### Finding the shear strain between [1-100] and [0001] that gives Pb2SeS (R-3m) a target maximum zone-centre phonon frequency without LO shift

Task: find the shear strain between [1-100] and [0001] at which the maximum zone-centre phonon frequency without LO shift of Pb2SeS (R-3m) reaches 189 cm⁻¹, within 1 cm⁻¹. Each run calculates the maximum zone-centre phonon frequency without LO shift with MACE-MPA-0 in MACE. Calculations can be run at 0, +1.5, +3 and +4.5 % and at no other settings.

Run 1 at +3 %: 184 cm⁻¹. The result lies below the target, and a single run gives no direction. The run at 0 % gives 179 cm⁻¹.

Since the last step led away from the target, the search turns to +4.5 %, which gives 189 cm⁻¹. The result lies within the tolerance of the target, and the search stops after three runs.

The following table gives every run in order of execution.

| strain (%) | max. phonon at Γ, no LO shift (cm⁻¹) |
|---|---|
| 3 | 184 |
| 0 | 179 |
| 4.5 | 189 |